Target: a density of 9.91 g/cm³, within 0.40 g/cm³, among 9 crystals of space group Fm-3m. Each candidate is calculated in turn with HSE06 in the unnamed code.

The table lists the known mean atomic mass of every candidate.

| candidate | mean atomic mass (u) |
|---|---|
| Rh7Sn | 104.9 |
| Pt7Sn | 185.5 |
| NbMo3 | 95.2 |
| TiMo3 | 83.9 |
| V3W | 84.2 |
| Ta3W | 181.7 |
| Nb3W | 115.6 |
| Ba2ZrPdO6 | 56.8 |
| TiCu3 | 59.6 |

Among crystals of space group Fm-3m, a higher mean atomic mass has mostly gone with a higher density in earlier results. The search uses this as a guide.

1. The first candidate is Nb3W, with a density of 11.19 g/cm³.
2. To lower the result, Rh7Sn is chosen for its lower mean atomic mass of 104.9 u. It gives 12.30 g/cm³.
3. With Rh7Sn, the result moved away from the target despite its mean atomic mass. The mean atomic mass is thus only a partial guide, and the search proceeds. To lower the result, TiMo3 is chosen for its lower mean atomic mass of 83.9 u. It gives 9.11 g/cm³.
4. A straight line through the last two points meets the target at a mean atomic mass of about 89.2 u, so V3W (84.2 u) is next. It gives 10.19 g/cm³.

The result is within tolerance, and the search ends with this crystal after four runs.